This search goes through 12 crystals of three elements to find a band gap of 2.70 eV, within 0.20 eV. One candidate is calculated at a time, using mBJ in VASP. Relaxation of the structures was done earlier, using PBEsol. The mean atomic mass is already known for every candidate:

| candidate | mean atomic mass (u) |
|---|---|
| YSc5N6 (P2/m) | 33.1 |
| LaPO4 (I4_1/amd) | 39.0 |
| AlSbO4 (P3_221) | 35.5 |
| Cd2PbS3 (Cc) | 88.0 |
| MgTiO3 (I4/mcm) | 24.0 |
| Tl2SnSe3 (P-1) | 127.4 |
| Ca3MgO4 (Pm-3m) | 26.1 |
| Si2SnO6 (C222) | 30.1 |
| CdSnS2 (R-3m) | 73.8 |
| TaAgO3 (R-3c) | 67.4 |
| MgSeO4 (Cmcm) | 27.9 |
| CsGeI3 (R3m) | 117.2 |

Previous results for crystals of three elements suggest a link: a higher mean atomic mass mostly comes with a smaller band gap. The choice of candidates follows this.

The first candidate is LaPO4. Its band gap comes out as 5.02 eV. That is too high, so the next candidate has a higher mean atomic mass: Cd2PbS3, with 88.0 u. It gives 2.82 eV. The result meets the target value 2.70 eV. This crystal is the one sought, found after two runs.